### SnF2 (P4_12_12): tuning the band gap through the share of Sn replaced by Ge

The question is this. At which share of Sn replaced by Ge does the band gap of SnF2 (P4_12_12) reach 3.233 eV, within 0.020 eV? Calculations with PBE in GPAW 26.7.0 with local orbitals will answer it. The crystal structures had been relaxed beforehand with PBEsol. Calculations are available only at the following settings: 0, 25, 50, 75 and 100 %.

We begin at 0 %. The result is 3.178 eV. The value from the first run is too low. That run used the outermost setting, so nothing lies further in that direction. We therefore turn to 25 %, and obtain 3.276 eV. Neither 0 % nor 25 % gives a result within the tolerance, although the target of 3.233 eV lies between them. No other setting lies in between. The closest result is 3.276 eV, from 25 %. A straight line between the two points meets the target near 14 %.